### Finding the biaxial strain in the (100) plane for a set volume per atom in HC4BrN (P-1)

The search varies the biaxial strain in the (100) plane until the volume per atom of HC4BrN (P-1) matches 14.42 Å³ within 0.03 Å³, using HSE06+D3 in VASP 6.6.1. Only the settings 0, +1.2, +2.4 and +3.6 % are available for this search.

The first run, at +3.6 %, gives 14.82 Å³. So far the result is too high, and stretching a crystal usually gives it more volume. The next run therefore uses +2.4 % and yields 14.58 Å³.

A linear estimate from the last two runs puts the target near +1.6 %. The run at +1.2 %, the closest setting available, gives 14.41 Å³. The value falls within the tolerance of the target, which ends the search.